At which strain along [001] under uniaxial stress does the volume per atom of ScN (rock salt) come to 11.86 Å³, within 0.01 Å³? This is determined here with RPBE calculations carried out in SIESTA. Runs can be carried out only at 0, +1, +2 and +3 %, so the answer has to be found among these settings.

The initial run is made at 0 % and gives 11.74 Å³. So far the value is too low. Since stretching a crystal usually gives it more volume, the next setting should lie on the side that corrects this, and +1 % was chosen. It gave 11.81 Å³.

The last two runs define a straight line that crosses the target at about +1.7 %. Of the available settings, +2 % is closest, and it yields 11.87 Å³. This is within the tolerance, and the search ends here after three runs.

The table below lists all of the runs described above, in the order in which they were carried out.

<table>
<tr><th>strain (%)</th><th>volume per atom (Å³)</th></tr>
<tr><td>0</td><td>11.74</td></tr>
<tr><td>1</td><td>11.81</td></tr>
<tr><td>2</td><td>11.87</td></tr>
</table>